## Finding the strain along [001] under uniaxial stress that gives Al3AsP2 (Imm2) a chosen volume per atom

The aim is to find the strain along [001] under uniaxial stress at which Al3AsP2 (Imm2) has a volume per atom of 21.107 Å³, within 0.008 Å³. The runs use PBEsol in Quantum ESPRESSO. Calculations are available only at -2.25, -1.5, -0.75 and 0 %.

A first calculation at -0.75 % yields 21.160 Å³. So far the value was too high. The search moved to -2.25 % because stretching a crystal usually gives it more volume. This run gave 21.059 Å³. A straight line through the last two runs reaches the target at about -1.54 %. The nearest available setting is -1.5 %. It gives 21.109 Å³. The result lies within the tolerance. No further runs were needed.